The question here is which strain along [010] under uniaxial stress gives SnS (Cmcm) a minimum direct gap of 0.65 eV, within 0.01 eV. It is answered by a series of rev-vdW-DF2 calculations in VASP 6.6.1. Calculations are available only at the settings -1.6, -0.8, 0, +0.8 and +1.6 %.

The initial run is made at -1.6 % and gives 0.56 eV. The result of the first run, made at an end of the range, is too low. Only settings on one side are left, and -0.8 % comes next, giving 0.58 eV. A straight line fitted to the previous two runs crosses the target at about +2.00 %. The next calculation uses the closest available setting, +1.6 %, and yields 0.68 eV. A linear estimate from the last two results places the target near +0.88 %. The closest setting that can be used is +0.8 %, and it yields 0.65 eV. That result is within the tolerance, and the search is complete after four runs.